We search 13 crystals that contain manganese for a net spin moment per atom of 0.31 μB, allowing a deviation of 0.06 μB. The calculations, one candidate at a time, use PBEsol in VASP. Before starting, we gather the density of states near the Fermi level of each candidate from earlier calculations in the following table.

```
candidate	DOS within 0.2 eV of the Fermi level (states/eV per atom)
NbMnC (I-4m2)	0.689
MnCoRuSi (F-43m)	0.528
Ti3Mn3InP (Amm2)	0.718
MnZn2Au (P4/mmm)	0.451
MnAl2Ni (P4/mmm)	0.578
GdMn (CsCl type)	1.147
Mn3Al2Co3N2 (Pmmm)	0.805
Mn2FePd4Pt (Pmm2)	0.848
MnFe2Ni4Pd (Pmmm)	0.904
SrMn2P2 (P-3m1)	0.684
Ba2TiMnSe6 (P-3m1)	0.349
MnCuB8 (C2/m)	0.288
Mn3Fe3Ge2 (P-6m2)	0.866
```

Among crystals that contain manganese, earlier results show that the net spin moment per atom is mostly larger when the density of states near the Fermi level is higher, which gives us a sensible order in which to test the candidates.

Our first choice is Mn3Fe3Ge2. Its net spin moment per atom is 1.24 μB. Too high. A crystal with a lower density of states near the Fermi level should bring us closer, so we try NbMnC with 0.689 states/eV per atom, which gives 0.67 μB. From the last two results, a linear estimate gives a density of states near the Fermi level of roughly 0.577 states/eV per atom. Among the candidates left, MnAl2Ni is nearest with 0.578 states/eV per atom. The result is 0.25 μB. This matches the target of 0.31 μB, so the search stops after three runs.